We seek the biaxial strain in the (001) plane for which the calculated volume per atom of Si (diamond) equals 20.677 Å³ within 0.040 Å³. All runs use PBE in CP2K 2026.2. Calculations are available only at the following settings: -1, 0, +1 and +2 %.

A first calculation at -1 % gives 20.159 Å³. The value so far is too low. Since stretching a crystal usually gives it more volume, the next setting is 0 %, which gives 20.424 Å³. From a linear estimate based on the last two runs, the target should be reached at roughly +1.0 %. The nearest available setting is +1 %, so the next run is made there. It gives 20.688 Å³. The target is reached within the tolerance after three runs, and the search ends here.